The question here is at which strain along [010] under uniaxial stress the volume per atom of SrHf5 (P2/m) reaches 24.13 Å³, within 0.01 Å³. Calculations with PBEsol in VASP 6.6.1 are used to answer it. Calculations are available only at the following settings: 0, +0.75, +1.5 and +2.25 %.

At 0 %, the first run gives 24.04 Å³.

With the result too low, we can rely on a simple physical fact: stretching a crystal usually gives it more volume. The setting that this suggests next is +0.75 %, and it gives 24.13 Å³.

With that, the target is met within the tolerance, and the search ends.